We sought, among 9 crystals of three elements, one with a density of 12.493 g/cm³, within 0.400 g/cm³. The density was calculated for one candidate at a time, using r2SCAN in VASP 6.6.1.

For every candidate, the mean atomic mass is available beforehand, as listed below.

```
candidate     structure  mean atomic mass (u)
ZrRhAs     half-Heusler                    90
TaNb3N4           Pm-3m                    64
BeGaPt2         Heusler                   117
GaAgSe2           P-4m2                    84
Sr2PdS3            Immm                    63
GaAgTe2         P-42_1m                   108
Pt3IrSi4             Cm                   111
HfNb3O8            Immm                    49
Ta2CN              C2/m                    97
```

Guided by earlier results for crystals of three elements, candidates were chosen on the basis that a higher mean atomic mass mostly goes with a higher density among them. With Sr2PdS3 as the first candidate, the density is 4.350 g/cm³. Being too low, the value calls for a higher mean atomic mass. For Pt3IrSi4, with 111 u, the result is 12.456 g/cm³. No other candidates were needed, because this crystal meets the target of 12.493 g/cm³ within the tolerance.